**Biaxial strain in the (001) plane as a control on the phonon-limited electron mobility at 300 K of ZnO (zinc blende)**

For ZnO (zinc blende), the goal is a phonon-limited electron mobility at 300 K of 314.61 cm²/(V s) within 0.60 cm²/(V s), and the biaxial strain in the (001) plane that gives it is sought through PBEsol calculations in Quantum ESPRESSO 7.5. The mobility also draws on other calculations: HSE06 bands from VASP, and GGA electron–phonon couplings from Quantum ESPRESSO. Only the settings -2, -1, 0, +1 and +2 % were available for the runs.

With the setting at 0 %, the first result is 312.61 cm²/(V s). A second run at -2 % is needed, because the value is too low and one point alone does not show the direction. It gives 299.01 cm²/(V s). The last step went the wrong way, so the next run is at +1 %, on the other side. It gives 314.30 cm²/(V s). Here the target of 314.61 cm²/(V s) is met within the tolerance, after three runs in total.